I look for a defect formation energy of 3.83 eV, within 0.09 eV, among 12 zinc vacancies in crystals that contain sulfur. The calculations are done with r2SCAN in VASP 6.6.1, one crystal at a time.

From earlier calculations I already know the maximum shift of a host atom of each candidate:

```
candidate   crystal structure                                               defect  max. shift of a host atom (Å)
Zn5CdSe3S3               P3m1           Zn vacancy (site 3 of 5), cell of 35 atoms                           0.10
Zn2BeS3                  P3m1           Zn vacancy (site 1 of 2), cell of 23 atoms                           0.12
Zn3Cd3SeS5                 Cm           Zn vacancy (site 1 of 3), cell of 23 atoms                           0.37
Zn2TeS                    R3m  Zn vacancy (next to 3 S and 1 Te), cell of 27 atoms                           0.24
ZnS                    P6_3mc           Zn vacancy (site 1 of 3), cell of 35 atoms                           0.08
Zn2SeS                    R3m  Zn vacancy (next to 1 S and 3 Se), cell of 27 atoms                           0.16
Mg3Zn5S8                   Pm           Zn vacancy (site 5 of 5), cell of 31 atoms                           0.20
ZnCd3S4                 P-43m                         Zn vacancy, cell of 31 atoms                           0.05
Mg3ZnS3O                 Amm2                         Zn vacancy, cell of 31 atoms                           0.23
Zn3BeS4                   R3m           Zn vacancy (site 2 of 3), cell of 31 atoms                           0.08
ZnHgSeS                   R3m                         Zn vacancy, cell of 27 atoms                           0.25
Zn2In2S5                    –    Zn vacancy (site 2 of 2), sheet, cell of 35 atoms                           0.34
```

For zinc vacancies in crystals that contain sulfur, I know from earlier results that the defect formation energy mostly falls as the maximum shift of a host atom rises. Where I need a lower defect formation energy, I pick a candidate whose maximum shift of a host atom is larger.

Starting with the Zn vacancy in Zn2BeS3, I get 4.35 eV. That is too high, so I turn to a crystal with a larger maximum shift of a host atom: the Zn vacancy in Zn2SeS, at 0.16 Å. It gives 3.83 eV. This is close enough to the target of 3.83 eV, so I stop here with this crystal after two runs.